I sought the biaxial strain in the (0001) plane at which the volume per atom of MoS2 (P6_3/mmc) comes to 17.74 Å³ with a tolerance of 0.06 Å³, running PET-MAD-S 1.6+D3(BJ) calculations in UPET 0.3.1 at several settings. Calculations are available only at the following settings: -3, -2, -1 and 0 %.

A first calculation at 0 % yields 17.85 Å³.
It is known that stretching a crystal usually gives it more volume. With the current value too high, this points me towards −1 %, where the result is 17.55 Å³.
Since the results for −1 % and 0 % enclose the target of 17.74 Å³ and no setting lies between these two, the search cannot go further, although neither result is within the tolerance. A linear estimate puts the target at about −0.4 %. The best available setting is 0 %, with 17.85 Å³.